## Setting the strain along [100] under uniaxial stress to obtain a given minimum direct gap for Ga3InO6 (Cm)

Calculations with PBE in VASP 6.6.1 locate the strain along [100] under uniaxial stress at which the minimum direct gap of Ga3InO6 (Cm) comes to 1.711 eV, accepting a deviation of 0.006 eV. We compute this quantity only at -3, -2, -1 and 0 %.

The first run, at 0 %, gives 1.666 eV. The search starts at one end of the range, where the value turns out too low. The remaining settings all lie on one side, and the run with -2 % returns 1.728 eV.

Drawing a straight line through the two latest results places the target at about -1.5 %. At the nearest setting, -1 %, we find 1.698 eV. The results for -2 % and -1 % enclose the target of 1.711 eV, but the available settings do not allow a closer approach. The nearest result comes from -1 % and equals 1.698 eV. Linear interpolation gives an estimate of about -1.4 % for the target.